To find an effective electron mass of 0.61 mₑ, within 0.03 mₑ, among 13 crystals that contain scandium, we calculate the effective electron mass of single candidates in turn, with PBEsol in VASP.

We start from values of band gap that were already calculated for every candidate:

\begin{tabular}{lrr}
\hline
candidate & structure & band gap (eV) \\
\hline
Sc2AlN3 & Imm2 & 2.3 \\
Sc4InN5 & Immm & 0.5 \\
ScTaSn2O6 & Fm-3m & 1.8 \\
ScAl3GaInN6 & Cm & 2.2 \\
LaYSc2O6 & P3m1 & 3.3 \\
Sc2Al2GaSb5 & Imm2 & 0.7 \\
ScTaSn2O6 & Amm2 & 2.2 \\
ScAl3B2N6 & P1 & 2.6 \\
Y2Sc5InN8 & Pm & 0.3 \\
Y2Sc3InN6 & P3m1 & 0.4 \\
MgSc4ZnS8 & F-43m & 0.9 \\
Sc2ZrPbO6 & P4/mmm & 0.8 \\
Sc2GaN3 & Cm & 1.4 \\
\hline
\end{tabular}

Earlier results for crystals that contain scandium show that those with a larger band gap mostly have a larger effective electron mass. We use this to guide the choice. Starting with ScAl3B2N6, we obtain 0.67 mₑ. Too high, then, and so the next candidate should have a smaller band gap. We take Sc2AlN3 (2.3 eV) and find 0.91 mₑ. Here the rule of thumb fails: the result for Sc2AlN3 moved away from the target. The band gap alone does not fix the outcome, and we keep searching. Since we are above the target, we choose a crystal with a smaller band gap. Sc2GaN3, at 1.4 eV, gives 0.62 mₑ. We have found it: Sc2GaN3, with 0.62 mₑ, after three runs.